**The share of In replaced by Pd that gives In2Au (antifluorite) a chosen volume per atom**

For In2Au (antifluorite), the volume per atom depends on share of In replaced by Pd. The aim is a value of 23.73 Å³, within 0.20 Å³. The calculations are done with HSE06 in the unnamed code. The settings at which a calculation may be performed are restricted to 0, 12.5, 50, 87.5 and 100 %.

Start at 50 %. The result is 20.97 Å³. The value is below the target. The direction is not yet known. A second run at 100 % gives 19.30 Å³. The last step went the wrong way. So the next run is on the other side, at 12.5 %. It gives 23.01 Å³. The last step went the right way but not far enough. So the next run is further on, at 0 %. It gives 23.82 Å³. This is within the tolerance. The search ends here. An interpolation between the runs gives a setting of about 1.4 % for exactly 23.73 Å³.